Tuning the transverse strain of Mg2Pb (antifluorite) by strain along [110] under uniaxial stress

Task: find the strain along [110] under uniaxial stress at which the transverse strain of Mg2Pb (antifluorite) reaches 0.265 %, within 0.050 %. Calculations with PBEsol in VASP answer this. The available settings are -2, -1, +1 and +2 %, and nothing in between can be run.

At +1 %, the first result is −0.271 %. So far the result is too low, and a crystal that is stretched in one direction usually shrinks across it. That points to −2 %, which gives 0.520 %. A straight line through the last two runs reaches the target near −1.0 %. The nearest available setting is −1 %, which gives 0.262 %. This lies within the tolerance. Done in three runs.